# The biaxial strain in the (001) plane at which LuCrO3 (Pnma) reaches a desired volume per atom

This search asks which biaxial strain in the (001) plane gives LuCrO3 (Pnma) a volume per atom of 11.081 Å³, to within 0.020 Å³. Each step is a PET-OMat-S calculation in UPET 0.3.1. Only the settings 0, +1, +2 and +3 % are available for calculation.

The search opens at 0 % with a result of 10.955 Å³. The current value is too low. It is known that stretching a crystal usually gives it more volume, so the search shifts to +2 % and finds 11.206 Å³. Fitting a straight line to the last two runs, we expect the target at about +1.0 %. The run at +1 %, the nearest setting, returns 11.084 Å³. This one is within the tolerance, and the search finishes.

Every run mentioned so far appears in the table below, listed in the order it took place.

| strain (%) | volume per atom (Å³) |
|---|---|
| 0 | 10.955 |
| 2 | 11.206 |
| 1 | 11.084 |